At which share of Ti replaced by Zr does the lattice parameter a of TiAl (P4/mmm) come to 2.839 Å, to within 0.003 Å? Calculations with r2SCAN in the unnamed code are used to find out. Settings other than 0, 6.25, 12.5 and 25 % cannot be run.

The search starts at 25 %, with a result of 2.864 Å. Run 1 was made at an extreme setting. Its result exceeds the target, which leaves the settings on one side as the only candidates. 12.5 % follows and yields 2.839 Å. This meets the target of 2.839 Å within the tolerance, and the search stops here.